**Finding the biaxial strain in the (0001) plane at which AlN (wurtzite) has a given band gap**

The task is to find the biaxial strain in the (0001) plane at which AlN (wurtzite) has a band gap of 4.327 eV. A deviation of 0.040 eV is allowed. Each run is a calculation with PBEsol+D3, done in PySCF 2.15.1. All structures were first relaxed. This was done with PBEsol. Calculations are available only at -2, -1, 0, +1 and +2 %.

At +2 %, the first calculation gives 3.707 eV. Step 2. The value from the first run is too low. That run used an end setting, so all remaining settings lie on one side of it. We take 0 % next. The result is 4.126 eV. By a linear estimate, the target is reached at about -1.0 %. We take -1 %, the nearest setting. The run gives 4.339 eV. The target of 4.327 eV is reached within the tolerance. The search ends after three runs.

The next table sums up every run described above. The order is the order of the runs.

| strain (%) | band gap (eV) |
|---|---|
| 2 | 3.707 |
| 0 | 4.126 |
| -1 | 4.339 |